## Finding a given minimum direct gap among films with (010) faces

The aim is to identify, among 13 films with (010) faces, a crystal with a minimum direct gap of 2.43 eV within 0.09 eV, calculating the minimum direct gap of one candidate after another with PBE in VASP.

The following table gives, for each candidate, the mean nearest-neighbour distance obtained in earlier calculations.

```
candidate,crystal structure,film,mean nearest-neighbour distance (Å)
GaAl3N4(010),Cm,4.7 Å,1.8411
Ag2Te(010),P2_1/c,9.1 Å,2.7855
TaNbO5(010),P2_1/m,5.8 Å,1.8752
Al4As3F3(010),Cm,5.9 Å,2.0677
CsRbLu2Se4(010),C2/m,10.4 Å,2.9373
Ge2Sn2Te3Se(010),Cm,6.5 Å,2.7286
TaGaO4(010),Pmc2_1,10.0 Å,1.9537
ZnCd3Te2Se2(010),Cm,11.1 Å,2.6160
AlGaIn2Sb4(010),Cm,6.8 Å,2.7397
MgSiSb2(010),Pna2_1,13.5 Å,2.6393
NbBiO4(010),P2/c,17.2 Å,1.9869
Zn3Be3Se2S4(010),Cm,16.8 Å,2.1691
BaSnS2(010),P2_1/c,6.2 Å,2.7037
```

Among films with (010) faces, a larger mean nearest-neighbour distance has generally gone together with a smaller minimum direct gap in earlier results, which helps to decide which candidate to try. The crystal Ag2Te(010) comes first, and its minimum direct gap turns out to be 0.59 eV. As the result is too low, the search moves to a smaller mean nearest-neighbour distance and takes TaNbO5(010) (1.8752 Å), which comes out at 2.51 eV. With this the result falls inside the tolerance, which identifies the crystal that was looked for.